Goal: find which of 12 crystals that contain tin has an effective hole mass of 3.068 mₑ, within 0.080 mₑ. We calculate the effective hole mass one candidate at a time with r2SCAN in VASP. Earlier calculations give the band gap for all candidates, collected in this table.

\begin{tabular}{lr}
\hline
candidate & band gap (eV) \\
\hline
SiGeSn2O8 (Immm) & 2.3 \\
Be2SiSnAs4 (I-4) & 1.0 \\
CdSnAsP (Cc) & 0.3 \\
HfSiSn2O8 (C2/m) & 3.2 \\
HfPtSn2Se8 (C2/m) & 0.4 \\
TiSnS4 (I-4) & 1.3 \\
Si14GeSn (P-42m) & 0.5 \\
TiSiSn2O8 (P3m1) & 3.7 \\
HfSi2SnO8 (Cm) & 3.8 \\
SnO2 (Pa-3) & 1.6 \\
PtSnSeS3 (Ima2) & 0.7 \\
CdSnSe2 (R3m) & 1.0 \\
\hline
\end{tabular}

In earlier results for crystals that contain tin, those with a larger band gap mostly showed a larger effective hole mass. So we lean on the band gap when choosing.

1. We started with SnO2. Its effective hole mass comes out at 2.192 mₑ.
2. That falls short. Trying a larger band gap with SiGeSn2O8 (2.3 eV) gives 1.373 mₑ.
3. That went the wrong way for SiGeSn2O8. Band gap clearly isn't the whole story, but the search goes on. Since the value falls short of the target, we choose a larger band gap: TiSiSn2O8 (3.7 eV), which gives 3.055 mₑ.

That settles it: this is the crystal we were looking for.